The target is a density of 4.67 g/cm³ for Ca3In2As4 (Pnnm), within 0.02 g/cm³. I varied the biaxial strain in the (010) plane and calculated each setting with PBEsol in VASP 6.6.1. Any run would have to use one of -3, -1.5, 0, +1.5 and +3 %.

The first run, at 0 %, gives 4.77 g/cm³. Right now the value is too high. Since stretching a crystal usually lowers its density, I moved to +3 %. The value there is 4.58 g/cm³. A linear estimate through the last two runs points to about +1.6 %. +1.5 % is the nearest setting available, and it gives 4.67 g/cm³. This hits the target: +1.5 % gives 4.67 g/cm³.